In this part we want to find which of 9 crystals that contain indium has a minimum direct gap of 3.35 eV, within 0.08 eV. The minimum direct gap is calculated for one candidate at a time with GAM in VASP 6.6.1.

From earlier calculations we already know the formation energy for every candidate. These values are shown here:

```
candidate    structure  formation energy (eV/atom)
AlIn4P5          I-4m2                      -0.050
Sc2Ga3InN6       P-3m1                      -0.134
LiIn2AgS4          I-4                      -0.599
In2CuAgS4          I-4                      -0.371
Na2InH4ClO4     P4/nmm                      -1.285
Sc2Al3InN6       P-3m1                      -0.392
Na2InH4BrO4     P4/nmm                      -1.260
GaIn6P7             R3                      -0.113
Y3Sc2InN6        P-3m1                      -0.829
```

To pick candidates, we used a trend from earlier results for crystals that contain indium. There, a higher formation energy mostly comes with a smaller minimum direct gap.

First we calculated AlIn4P5: 1.37 eV.

This is too low, so next we tried a crystal with a lower formation energy: Y3Sc2InN6, whose formation energy is -0.829 eV/atom. It gives 1.09 eV.

Against our rule of thumb, Y3Sc2InN6 ends up further from the target. This shows that the formation energy is not the only thing that counts, so we continued the search. To bring the value up toward the target, we try a lower formation energy. Na2InH4ClO4, at -1.285 eV/atom, gives 3.38 eV.

This crystal fits the target of 3.35 eV, and the search ends after three runs.